In this exercise, we search 14 single layers for one with a minimum direct gap of 2.516 eV, to within 0.060 eV. Each candidate is calculated separately with SCAN in GPAW. From earlier calculations we already know the mean nearest-neighbour distance of every candidate. Here they are:

```
candidate  mean nearest-neighbour distance (Å)
PtS2                                      2.38
CdSnSe2                                   2.62
Sb2S3                                     2.71
HgSnSe2                                   2.60
CuI                                       2.57
InCuSe2                                   2.60
GeSb2Se4                                  2.77
ZnAl2Se4                                  2.39
GaS                                       2.34
GaTe                                      2.55
InSnBiSe4                                 2.85
ZnAl2S4                                   2.25
GaSe                                      2.45
SnBiSbSe4                                 2.89
```

Earlier results for single layers show that those with a larger mean nearest-neighbour distance mostly have a smaller minimum direct gap. We use this to guide the choice.

First we calculate GaTe and obtain 2.195 eV. We need a higher result, which points to a smaller mean nearest-neighbour distance. GaSe, with 2.45 Å, gives 2.537 eV. That is close enough to the target of 2.516 eV, so the search ends with this crystal after two runs.